The target is a transverse strain of 0.5 % for Sr2TiRuO6 (P4/mmm), within 0.1 %. I varied the strain along [100] under uniaxial stress and calculated each setting with SevenNet-l3i5 in SevenNet. The runs are limited to -3, -1.5, +1.5 and +3 %.

At +3 %, the first result is -0.9 %. Right now the value is too low. Since a crystal that is stretched in one direction usually shrinks across it, I moved to +1.5 %. The value there is -0.5 %.

That step went the right way but not far enough. So I went further, to -1.5 %. It gives 0.5 %. That result meets the target within the tolerance. No further runs are needed.

This table gives each run in the order I made it.

```
strain (%)  transverse strain (%)
3                            -0.9
1.5                          -0.5
-1.5                          0.5
```